Our target is a volume per atom of 47.31 Å³ for Cs2BrCl (P4/mmm), within 0.40 Å³. We vary the share of Cs replaced by Rb and calculate each setting with PBE+D3 in CP2K. At present the workflow accepts just the settings 0, 25, 50, 75 and 100 %.

The first run, at 0 %, gives 49.04 Å³. At the outermost setting the first run gives a value that is too high. The remaining candidates all lie on one side, and the next run, with 50 %, gives 45.16 Å³. The last two runs define a straight line that meets the target at roughly 22 %. We take 25 %, the nearest available setting, and obtain 47.08 Å³. This is within the tolerance, so the search ends.